### Which of the crystals of three elements has the mean nearest-neighbour distance we want

The question was which of 11 crystals of three elements comes to a mean nearest-neighbour distance of 2.698 Å, within 0.040 Å. I calculated the mean nearest-neighbour distance one candidate at a time with SevenNet-l3i5 in SevenNet 0.13.0.

The mean atomic mass, which did not need calculating, is given for each candidate in the table below.

| candidate | mean atomic mass (u) |
|---|---|
| Nb2CN (P-6m2) | 52.96 |
| Ag8O3F (P-3m1) | 77.50 |
| Sr2Cd5Ni5 (P-6m2) | 85.90 |
| TiSnS4 (Pc) | 49.14 |
| Ga4AsP3 (Amm2) | 55.84 |
| Ge2SnTe3 (I4/mmm) | 107.80 |
| GeCO4 (P4/nbm) | 24.77 |
| Zn3Te2Se (P6_3mc) | 88.39 |
| Gd2SeO (R-3m) | 102.37 |
| Pb7SeS6 (R3m) | 122.98 |
| Ag2BC2 (I4/mmm) | 50.11 |

The choice was guided by earlier results for crystals of three elements, where those with a higher mean atomic mass mostly also have a larger mean nearest-neighbour distance.

1. The search began with Ge2SnTe3, at 3.020 Å.
2. Since the result was above the target, I moved to Sr2Cd5Ni5, with a lower mean atomic mass of 85.90 u, and got 2.692 Å.

This is therefore the crystal the search was meant to find, reached after two runs.